Which of the crystals of space group R3m that contain selenium has the required Debye temperature

Using UPET 0.3.1 at the PET-OMAD-S level, we looked for a crystal among 8 crystals of space group R3m that contain selenium whose Debye temperature is 113.00 K, within 5.00 K, one calculation at a time. Previous calculations provide the mean nearest-neighbour distance for every candidate, listed below.

```
candidate   mean nearest-neighbour distance (Å)
Tl3SbSe3                                 2.8169
Hg2SeS                                   2.5685
Zn3Cd2SeS4                               2.3673
ZnCd3SeS3                                2.4234
Zn2SeS                                   2.3490
Cd2SeS                                   2.5504
Sn4TeSeS6                                2.6182
ZnHgTeSe                                 2.5912
```

The choice is guided by earlier results for crystals of space group R3m that contain selenium: in these, a larger mean nearest-neighbour distance usually comes with a lower Debye temperature.

First up is Zn3Cd2SeS4: its Debye temperature comes out at 269.54 K.

Too high. A larger mean nearest-neighbour distance should help, so Tl3SbSe3 (2.8169 Å) comes next, giving 113.96 K.

So Tl3SbSe3 is the answer, at 113.96 K, found in two runs.